Selection of a crystal with a given elastic constant C44 from crystals that contain silver

For 12 crystals that contain silver, the elastic constant C44 is computed one by one with MACE-MPA-0 using MACE, until a value of 9 GPa within 2 GPa is found.

Earlier calculations have given the volume per atom for every candidate. These values are collected below.

| candidate | structure | volume per atom (Å³) |
|---|---|---|
| FeAg3 | Fm-3m | 16.85 |
| Co4AgPd3 | R-3m | 13.73 |
| Mg2Cd2AgAu | P-6m2 | 20.03 |
| Ti3CuAgP6TeO24 | R3 | 13.57 |
| TiCuAgW | P4mm | 15.59 |
| TiAlNiAg | P4mm | 14.87 |
| CuAgBi2O4 | P-6m2 | 18.16 |
| AgAu2Sn | F-43m | 19.65 |
| Ti2ZnAg | P4/mmm | 16.49 |
| Ag2Au3Pt4Sn3 | P-3m1 | 18.46 |
| AlAgO2 | I-42d | 13.19 |
| NbAg2OsO6 | R-3 | 12.15 |

For crystals that contain silver, a lower elastic constant C44 has mostly been found together with a larger volume per atom in earlier results, and candidates are chosen on this basis.

1. The first crystal calculated is NbAg2OsO6, with an elastic constant C44 of 63 GPa.
2. Since the result is too high, a larger volume per atom is required. The candidate FeAg3 (16.85 Å³) gives 62 GPa.
3. Too high a value calls for a larger volume per atom, and Mg2Cd2AgAu, with 20.03 Å³, is calculated next, yielding 9 GPa.

This crystal is accordingly taken as the one that was looked for, and no further crystals are examined.